The aim is to find a crystal among 9 films with (0001) faces whose work function is 4.99 eV, accurate to 0.04 eV. Candidates are run one at a time with r2SCAN in the unnamed code.

The table below lists the mean nearest-neighbour distance for each candidate, taken from earlier calculations.

| candidate | crystal structure | film | mean nearest-neighbour distance (Å) |
|---|---|---|---|
| BaMo3Te3(0001) | P6_3/m | 9.1 Å | 2.800 |
| Cu(0001) | hcp | 8.2 Å | 2.509 |
| WSiGe(0001) | P3_212 | 11.1 Å | 2.511 |
| W4Mo(0001) | R-3m | 13.6 Å | 2.638 |
| Ni3S2(0001) | R32 | 9.5 Å | 2.210 |
| HfNi3(0001) | R-3m | 19.0 Å | 2.522 |
| Ti4Al3(0001) | P6_3/m | 9.0 Å | 2.721 |
| Mn3Ir(0001) | – | 8 Å, Mn at the surface | 2.351 |
| Ti3Ga(0001) | P6_3/mmc | 6.9 Å | 2.768 |

The choice is guided by earlier results for films with (0001) faces, in which candidates with a larger mean nearest-neighbour distance mostly have a smaller work function.

The first candidate is WSiGe(0001), and its work function comes out as 4.35 eV.

Since the value is too low, a crystal with a smaller mean nearest-neighbour distance comes next. That is Mn3Ir(0001), at 2.351 Å, and it yields 5.07 eV.

This is above the target, so we move to a crystal with a larger mean nearest-neighbour distance, namely Cu(0001) (2.509 Å), which gives 4.83 eV.

We have stopped the search here. The closest value we found was 5.07 eV, for Mn3Ir(0001), whereas the results to date and the guiding rule put the mean nearest-neighbour distance of the wanted crystal between 2.351 Å and 2.509 Å. None of the candidates not yet tried lies within that window.